Of 11 crystals of three elements, one is sought whose band gap comes to 2.29 eV, within 0.20 eV. Each candidate is calculated in turn with LDA in Quantum ESPRESSO 7.5. Structural relaxation preceded these calculations and used PBEsol. The mean atomic mass of the candidates, known in advance, is listed below.

| candidate | structure | mean atomic mass (u) |
|---|---|---|
| KTaS3 | R3m | 63 |
| Zr2HfN3 | Immm | 67 |
| Li8PtO6 | R-3 | 23 |
| CrCS | Pmn2_1 | 32 |
| TiSi2O6 | C222 | 22 |
| InFe3O6 | R3 | 38 |
| BSb3As4 | Amm2 | 84 |
| HfSn3O8 | P-4m2 | 55 |
| Fe2CoNi | R-3m | 57 |
| La2Zr2O7 | Fd-3m | 52 |
| BaTiO3 | P4mm | 47 |

Earlier results for crystals of three elements show that those with a higher mean atomic mass mostly have a smaller band gap. This guides the choice among the candidates. The calculation for KTaS3 comes first and yields 0.18 eV. To raise the result, a crystal with a lower mean atomic mass is taken: InFe3O6 (38 u). Its result is 0.33 eV. The value is too low. With a lower mean atomic mass of 23 u, Li8PtO6 is next and gives 2.17 eV. This is the crystal that was looked for, and the search stops here.